# Searching crystals that contain cadmium for a chosen transverse speed of sound

Here are 14 crystals that contain cadmium. We want one whose transverse speed of sound comes to 2.184 km/s, within 0.060 km/s. Candidates are calculated one after another with PET-OMat-S in UPET.

Before any calculation, the mean atomic mass of every candidate is at hand:

```
candidate,structure,mean atomic mass (u)
MgZnCd2S4,P3m1,55
Zn2CdCuO4,P3m1,46
Ca2CdPd,Amm2,75
Mg3Be3Cd2S8,Cmm2,36
Cd2TeSe,P-4m2,108
ZnCd3Te2Se2,Cm,102
MgCd2Te3,P3m1,105
K4CdAsP,R3m,54
ZnCd2Te3,I-4m2,112
GaInCd4Ag2Se8,Amm2,93
MgCdO2,P4/mmm,42
Cd2TeS,R3m,96
Cd3Mo,Cu3Au type,108
CdAuSn2,P-3m1,137
```

In earlier results for crystals that contain cadmium, those with a higher mean atomic mass mostly had a lower transverse speed of sound. This rule shapes which candidate comes next.

The first candidate is CdAuSn2. Its transverse speed of sound comes out at 1.103 km/s.

The result is too low. The next pick is Ca2CdPd, with a lower mean atomic mass of 75 u. It returns 1.852 km/s.

A straight line through the last two results puts the target at a mean atomic mass of about 48 u. Of the candidates left, Zn2CdCuO4 comes nearest, at 46 u. It gives 2.186 km/s.

That result is close enough to the target of 2.184 km/s. The search ends with this crystal.